Calculations with PBE in GPAW are used to find the thickness of a film with (110) faces at which the minimum direct gap of InP (zinc blende) equals 0.89 eV to within 0.04 eV. Runs can only be made at the following settings: 4.2, 8.4, 12.6 and 16.9 Å.

A first run at 4.2 Å gives a value of 1.83 eV. With 12.6 Å, the next run gives 1.01 eV. This follows from the first run, which used the outermost setting and returned a value that was too high, so only one side of the range was left to search.

Not far enough yet. At 16.9 Å, further along, the value is 0.90 eV. This is within tolerance of the target, and the search ends.

The runs described above are listed below in the order in which they were carried out.

```
thickness (Å)  minimum direct gap (eV)
4.2                               1.83
12.6                              1.01
16.9                              0.90
```